# Strain along [0001] under uniaxial stress required for a target density in LaYGa2O6 (R32)

LaYGa2O6 (R32): the strain along [0001] under uniaxial stress is sought at which the density equals 6.722 g/cm³ within 0.008 g/cm³. Runs use PBEsol in VASP 6.6.1. The available settings are limited to -1, 0, +1 and +2 %.

The first run, at 0 %, gives 6.784 g/cm³.

The result so far is too high, and stretching a crystal usually lowers its density. This points to +2 %, which gives 6.708 g/cm³.

Bracketed by 0 % and +2 %. The run at +1 % gives 6.746 g/cm³.

The search stops with no accepted setting. The results for +1 % and +2 %, which are neighbouring settings, enclose the target of 6.722 g/cm³, but both miss the tolerance. +2 % gives the nearest value, 6.708 g/cm³. A linear estimate places the target near +1.6 %.

The following table lists each of the runs above in the order in which they were carried out.

\begin{tabular}{lr}
\hline
strain (\%) & density (g/cm³) \\
\hline
0 & 6.784 \\
2 & 6.708 \\
1 & 6.746 \\
\hline
\end{tabular}